Finding the strain along [111] under uniaxial stress that gives TaC (rock salt) a chosen volume per atom

Let me now determine at which strain along [111] under uniaxial stress the volume per atom of TaC (rock salt) equals 11.058 Å³ to within 0.020 Å³. I calculate it with HSE06, running the unnamed code. The runs I have available cover -1.5, 0, +1.5 and +3 % and nothing in between.

At 0 % I obtain 11.010 Å³. So far the result is too low, and I know that stretching a crystal usually gives it more volume. That points me to +3 %. It gives 11.178 Å³. Drawing a straight line through the last two results, I expect the target near +0.9 %. I take the closest available setting, +1.5 %, and get 11.092 Å³. The search stops here without success. The results for 0 % and +1.5 % enclose 11.058 Å³, but both fall outside the tolerance. Of the two, +1.5 % comes closest with 11.092 Å³. A linear estimate between them gives about +0.9 %.